**Locating a desired c-axis Drude plasma energy among crystals that contain nitrogen**

To find a crystal with a c-axis Drude plasma energy of 4.514 eV (tolerance 0.090 eV) among 9 crystals that contain nitrogen, we calculated candidates individually with PBEsol in VASP. Below, the candidates are listed together with their Fermi velocity, taken from earlier calculations.

| candidate | mean Fermi velocity (×10⁵ m/s) |
|---|---|
| HfTaN2 (R3m) | 5.178 |
| AlWN2 (P3m1) | 2.457 |
| Ti2N (CdI2 type) | 2.080 |
| TaMoN (R3m) | 4.041 |
| TiCrN (P3m1) | 3.496 |
| ScHfN2 (R-3m) | 8.778 |
| TiVCN (R3m) | 4.374 |
| Zr2CN (P4/mmm) | 8.016 |
| TaGaN2 (P3m1) | 3.953 |

In earlier results for crystals that contain nitrogen, those with a higher Fermi velocity were mostly found to have a higher c-axis Drude plasma energy, and the candidates were selected accordingly.

The first candidate, Ti2N, gives a c-axis Drude plasma energy of 4.227 eV.

Next, AlWN2 was chosen for its higher Fermi velocity of 2.457 ×10⁵ m/s, since the previous value was too low. It yields 3.888 eV.

Contrary to expectation, AlWN2 brought the result further away. Other factors besides the Fermi velocity play a role, and the search goes on. Being too low, the value calls for a higher Fermi velocity. For TaGaN2, with 3.953 ×10⁵ m/s, the result is 4.509 eV.

Accordingly, this is the crystal being sought, found after three runs.